## Dependence of the density of Al4GeC2 (R3m) on pressure

Calculations with LDA in CP2K are used to identify the pressure that brings the density of Al4GeC2 (R3m) to 3.656 g/cm³, within 0.010 g/cm³. Results can be obtained at 0, 2, 4 and 8 GPa, and at no other settings.

An initial calculation at 0 GPa yields 3.524 g/cm³.

The result so far is too low. The relation that pressure raises the density determines the side on which the search continues, and the calculation at 4 GPa yields 3.652 g/cm³. The target is thereby reached within the tolerance, and the search closes after two runs.